This section searches 13 crystals of space group R3 for a mean nearest-neighbour distance of 2.141 Å, with a tolerance of 0.030 Å. Each candidate is calculated in turn with HSE06 using VASP 6.6.1. The mean atomic mass of each candidate is already known and is listed below.

<table>
<tr><th>candidate</th><th>mean atomic mass (u)</th></tr>
<tr><td>GaIn6Sb7</td><td>115.07</td></tr>
<tr><td>GaIn6P7</td><td>69.68</td></tr>
<tr><td>Rh3IrSb4Se4</td><td>108.66</td></tr>
<tr><td>GaIn6As7</td><td>91.65</td></tr>
<tr><td>BaSrScBiO6</td><td>57.49</td></tr>
<tr><td>LiTa2AgO6</td><td>57.27</td></tr>
<tr><td>Al3GaO6</td><td>24.67</td></tr>
<tr><td>BaCaScNbO6</td><td>41.13</td></tr>
<tr><td>Si3Ge3N8</td><td>29.59</td></tr>
<tr><td>BaSrScNbO6</td><td>45.88</td></tr>
<tr><td>BaSrScSbO6</td><td>48.77</td></tr>
<tr><td>NaFeAs2O6</td><td>32.47</td></tr>
<tr><td>InCuSi2O6</td><td>33.05</td></tr>
</table>

Among crystals of space group R3, a higher mean atomic mass mostly goes with a larger mean nearest-neighbour distance, according to earlier results. The search makes use of this.

The calculation for Si3Ge3N8, taken first, yields 1.758 Å. Too low a value calls for a higher mean atomic mass, so GaIn6P7 (69.68 u) follows. It gives 2.486 Å. A straight line through the previous two results reaches the target at a mean atomic mass of about 50.68 u. Calculating BaSrScSbO6, the closest remaining candidate at 48.77 u, gives 2.145 Å. With this result the search for a crystal matching 2.141 Å is complete.